## Finding the biaxial strain in the (001) plane that gives PdRuGe2 (P2_1) a wanted volume per atom

Using MACE-MPA-0 in MACE, we look for the biaxial strain in the (001) plane at which the volume per atom of PdRuGe2 (P2_1) comes to 14.75 Å³, with a tolerance of 0.03 Å³. We can only run the calculations at -2.4, -1.2, 0, +1.2 and +2.4 %.

We start at -2.4 % and obtain 14.64 Å³. The current value is too low, and stretching a crystal usually gives it more volume. The next setting is therefore -1.2 %. It returns 14.75 Å³. Since the value is within the tolerance, the search ends.